### Density of W2SO9 (Cmmm) versus pressure: search for a target value

Runs with BLYP in SIESTA determine at which pressure the density of W2SO9 (Cmmm) comes to 5.58 g/cm³, within 0.01 g/cm³. Runs can be made at 0, 1.5, 3 and 6 GPa and at no other settings.

The run at 1.5 GPa comes first and gives 5.42 g/cm³.

As the value is too low and pressure raises the density, the next run uses 6 GPa. The result is 5.58 g/cm³.

The result is within tolerance, which ends the search after two runs.